Aim: find the biaxial strain in the (110) plane at which AlP (zinc blende) has a volume per atom of 20.770 Å³, within 0.040 Å³. Method: PBEsol, run in GPAW 26.7.0. Calculations are limited to -1.6, -0.8, 0, +0.8 and +1.6 %.

At +1.6 %, the first calculation gives 20.980 Å³. So far the result is too high. It is known that stretching a crystal usually gives it more volume. The search therefore moves to 0 %, which gives 20.528 Å³. On a linear estimate the target lies at about +0.86 %. The nearest setting that can be used is +0.8 %. It gives 20.750 Å³. The result is within the tolerance. The search is complete after three runs.